# Picking a crystal from crystals of two elements to match a set elastic constant C12

Question: which of these 10 crystals of two elements reaches an elastic constant C12 of 55.6 GPa, within 3.0 GPa? I answer it by calculating candidates one by one with MACE-MPA-0+D3(BJ) in MACE 0.3.16.

From earlier calculations, the candidates have the following mean nearest-neighbour distances.

| candidate | mean nearest-neighbour distance (Å) |
|---|---|
| Bi2Te3 (R-3m) | 3.105 |
| InN (wurtzite) | 2.172 |
| SiO2 (Fd-3m) | 1.611 |
| GeO2 (P3_121) | 1.759 |
| MgS (rock salt) | 2.571 |
| InSe (P6_3/mmc) | 2.660 |
| SI2 (rutile) | 2.680 |
| TiO2 (P3_121) | 1.825 |
| SrS (rock salt) | 2.994 |
| ZnS (wurtzite) | 2.332 |

In earlier results for crystals of two elements, the elastic constant C12 is mostly lower when the mean nearest-neighbour distance is larger. This tells me which candidate to try.

1. First I calculate SrS: 17.8 GPa.
2. To bring the value up I need a smaller mean nearest-neighbour distance, so I calculate MgS (2.571 Å) and find 47.0 GPa.
3. The straight line through the last two results crosses the target at a mean nearest-neighbour distance of about 2.446 Å. I therefore calculate ZnS (2.332 Å), which gives 64.5 GPa.

Answer: no match found. Going by the results so far and the rule I followed, the mean nearest-neighbour distance of the wanted crystal should lie between 2.332 Å and 2.571 Å. No untried candidate falls in this interval. The nearest value came from MgS, with 47.0 GPa.